Goal: the strain along [001] under uniaxial stress that brings the uniaxial stress of CaTe (rock salt) to -0.8 GPa, within 0.2 GPa. Each run is a calculation with PET-MAD-S 1.6 in UPET. For reference, the settings that can be run are -2, -1, +1 and +2 %. Values in between cannot be computed directly.

The run at -2 % comes out at -1.9 GPa. The value so far is too low. Since more stretching needs more tensile stress, the next run moves to +1 %, which gives 0.8 GPa. A linear estimate from the last two points puts the target near -0.8 %. I run at -1 %, the closest setting, and get -0.9 GPa. The target of -0.8 GPa is now met within the tolerance, so the search ends after three runs.